We want the effective hole mass of K2HF (P4/mmm) at 1.31 mₑ, within 0.01 mₑ. Calculations with r2SCAN in the unnamed code tell us which biaxial strain in the (110) plane achieves this. Runs are available at 0, +1, +2 and +3 % and at no other setting, so the answer must be one of these.

The first run, at 0 %, gives 1.28 mₑ.
Our first choice is the setting at one end of the range, and the result is too low. Only one side is left to search. We continue with +2 %, which gives 1.35 mₑ.
We fit a straight line to the last two runs and read off about +0.9 %. The run at +1 %, nearest to that, gives 1.31 mₑ.
This result meets the target within the tolerance, and the search ends.